A minimum direct gap of 2.94 eV, within 0.09 eV, is the target for a search among 14 crystals that contain titanium. Each candidate is calculated in turn with HSE06 in VASP. The geometries used here were obtained from an earlier relaxation with PBEsol. The mean atomic mass is already known for each candidate and is listed below.

| candidate | structure | mean atomic mass (u) |
|---|---|---|
| Ba2SrTi3O9 | Cm | 43 |
| BaSrTi2O6 | P4/mmm | 42 |
| Ti2SiO6 | C222 | 24 |
| Ba3Ti2O7 | Fmm2 | 52 |
| SrCaTi2O6 | P4mm | 32 |
| Sc2Ti2O7 | C2/m | 27 |
| ZrTiPb2S6 | Amm2 | 75 |
| ZrHfTiSiO8 | I-4 | 39 |
| NaTi2BiO6 | Fm-3m | 42 |
| Zr3TiO8 | P-4m2 | 37 |
| BaSrTi2O6 | P4mm | 42 |
| Mg3Ti2O7 | Cmc2_1 | 23 |
| Sr2ZrTiO6 | Fm-3m | 41 |
| Cs2TiCl6 | Fm-3m | 58 |

For crystals that contain titanium, earlier results indicate that the minimum direct gap is mostly smaller where the mean atomic mass is higher. Candidates are chosen accordingly. A value of 3.88 eV is calculated for the first candidate, Zr3TiO8. As the last value lies above the target, Ba3Ti2O7, with a higher mean atomic mass of 52 u, follows. It yields 3.64 eV. With the result too high, Cs2TiCl6 is calculated next, as its mean atomic mass of 58 u is higher. The value obtained is 3.60 eV. A higher mean atomic mass is sought because the last value is too high. The candidate ZrTiPb2S6 (75 u) is taken and gives 1.75 eV. From the results so far and the rule guiding the search, a mean atomic mass between 58 u and 75 u is indicated for the wanted crystal. No untried candidate falls in this range, and the search is ended after four runs. The closest result was obtained for Cs2TiCl6, with 3.60 eV.